Determination of the pressure that gives AlB7N8 (Cm) the required density

The question addressed here is which pressure gives AlB7N8 (Cm) a density of 2.7 g/cm³, with a tolerance of 0.1 g/cm³. The answer is obtained from PET-OMAD-S+D3(BJ) calculations in UPET 0.3.1. Calculations are available only at the following settings: 0, 1, 2 and 4 GPa.

A first calculation is carried out at 0 GPa. It gives 2.3 g/cm³. The present value is too low. As pressure raises the density, the appropriate next setting is 1 GPa. The calculation at this setting gives 2.4 g/cm³. On a linear estimate from the last two runs, the target lies near 4.0 GPa. The closest setting available is 4 GPa, and the result there is 2.7 g/cm³. As this lies within the tolerance, the search terminates here.